For Sn3PbTe4 (Pm-3m), the task is to tune the pressure until the density is 7.282 g/cm³ to within 0.040 g/cm³. The calculations were done with SCAN in VASP 6.6.1. For reference, the setup only allows runs at 0, 1.5, 3 and 6 GPa.

The first run, at 0 GPa, gives 6.889 g/cm³. The value so far is too low. Since pressure raises the density, the next setting to try is 1.5 GPa, which gave 7.108 g/cm³. The linear estimate from the last two runs is about 2.7 GPa. I used the nearest available setting, 3 GPa, and got 7.308 g/cm³. That sits within the tolerance of the target, so no further runs are needed. Total: three runs.